At which share of Al replaced by Ga does the lattice parameter a of Al3InO6 (R3) come to 5.108 Å, within 0.009 Å? We answer this with MACE-MPA-0 runs in MACE. The only settings we can calculate are 0, 33.3, 66.7 and 100 %.

Starting point 100 %. Result: 5.178 Å. Since the first run already uses an extreme setting and its value is too high, the search can only move one way. 66.7 % is next and gives 5.114 Å. That lies close enough to 5.108 Å, and the search ends after two runs.